The question is which of 15 crystals of the Cu3Au type that contain palladium reaches a maximum zone-centre phonon frequency without LO shift of 207.3 cm⁻¹, to within 3.0 cm⁻¹. Each candidate is calculated separately with MACE-MPA-0, using MACE. The following table gives the volume per atom of the candidates, taken from earlier calculations.

| candidate | volume per atom (Å³) |
|---|---|
| Co3Pd | 12.16 |
| Ag3Pd | 17.24 |
| Au3Pd | 17.34 |
| LaPd3 | 19.20 |
| Pd3Ru | 14.90 |
| ScPd3 | 16.41 |
| PdMo3 | 15.62 |
| FePd3 | 14.80 |
| Cu3Pd | 12.92 |
| AuPd3 | 16.06 |
| Fe3Pd | 12.99 |
| Ni3Pd | 12.13 |
| Pd3Sn | 16.70 |
| MgPd3 | 15.88 |
| VPd3 | 14.96 |

For crystals of the Cu3Au type that contain palladium, earlier results give a useful rule: when the volume per atom is larger, the maximum zone-centre phonon frequency without LO shift is mostly lower. The choice below follows this rule.

1. The first calculation is for Cu3Pd and gives 226.2 cm⁻¹.
2. To lower the result, we choose a larger volume per atom. The candidate FePd3 (14.80 Å³) gives 206.7 cm⁻¹.

This matches the target of 207.3 cm⁻¹ within the tolerance, so this crystal is the one we are looking for.